Biaxial strain in the (001) plane needed to reach a target volume per atom for Al7Ni (I4/mmm)

At which biaxial strain in the (001) plane does the volume per atom of Al7Ni (I4/mmm) reach 14.911 Å³, within 0.030 Å³? Calculations with PET-OMAD-S in UPET 0.3.1 answer this. At settings other than 0, +1.2, +2.4 and +3.6 %, no runs can be done.

The search begins at +1.2 %, with a result of 15.152 Å³. The value so far is too high. Since stretching a crystal usually gives it more volume, the next run moves to 0 %, which gives 14.928 Å³. This falls within the tolerance, so the search for 14.911 Å³ ends with two runs.